We want the biaxial strain in the (110) plane at which Au2Pb (cubic Laves) has a volume per atom of 21.245 Å³, to within 0.030 Å³. To find it we run SCAN in VASP at several settings. Runs are possible only at 0, +1.2, +2.4 and +3.6 %.

Our first setting is 0 %. It gives 21.070 Å³. The value so far is too low. Since stretching a crystal usually gives it more volume, the next setting to try is +1.2 %, which gives 21.261 Å³. This is close enough to the target of 21.245 Å³, and the search stops after two runs.